**A search among crystals of two elements for a given mean nearest-neighbour distance**

The search covers 11 crystals of two elements, with a target mean nearest-neighbour distance of 2.0942 Å and a tolerance of 0.0400 Å. The mean nearest-neighbour distance of one candidate at a time is calculated with PBE+D3(BJ) in CP2K 2026.2. The table below gives the known mean atomic mass of each candidate.

```
candidate         mean atomic mass (u)
MgAg (CsCl type)                 66.09
Ag2Pb (P6/mmm)                  140.98
Ga2O3 (Ia-3)                     37.49
GeO2 (P4_12_12)                  34.88
SnC (wurtzite)                   65.36
Sn4As3 (R-3m)                    99.94
SiC (wurtzite)                   20.05
GaSb (P4/mmm)                    95.74
AgF2 (rutile)                    48.62
AlN (wurtzite)                   20.49
GeS2 (P4_2/nmc)                  45.58
```

Earlier results for crystals of two elements show that a higher mean atomic mass mostly comes with a larger mean nearest-neighbour distance. This trend guides the choice of candidates.

The search starts with GaSb, which gives 3.2260 Å.

Since the value exceeds the target, a crystal with a lower mean atomic mass is chosen next. This is SiC, at 20.05 u, which gives 1.8771 Å.

Linear estimation from the last two results places the target near a mean atomic mass of 32.23 u. The closest remaining candidate is GeO2, at 34.88 u, which gives 1.7723 Å.

Against the rule of thumb, GeO2 moved the result away from the target. The mean atomic mass is therefore not the only factor, and the search goes on. Since the value falls short of the target, a crystal with a higher mean atomic mass is chosen next. This is SnC, at 65.36 u, which gives 2.1939 Å.

This is above the target, so the next candidate has a lower mean atomic mass: AgF2, with a mean atomic mass of 48.62 u. It gives 2.0801 Å.

This lies inside the tolerance, which identifies this crystal as the one sought.